We search for the thickness of a film with (110) faces that brings the minimum direct gap of AlAs (zinc blende) to 0.61 eV within 0.05 eV, using PBE in GPAW. The available runs cover 6.1, 10.1, 14.2 and 18.2 Å and no settings in between.

Starting at 18.2 Å, the result is 1.56 eV. The search opens at the extreme end of the range, and the result there is too high. That leaves settings on one side only. We run 14.2 Å next and obtain 1.42 eV.

The direction is right and the step too small. A run further on, at 10.1 Å, yields 1.31 eV. Progress is in the right direction but insufficient, so we push on to 6.1 Å. This gives 0.59 eV. That result meets the tolerance, and the search ends after four runs.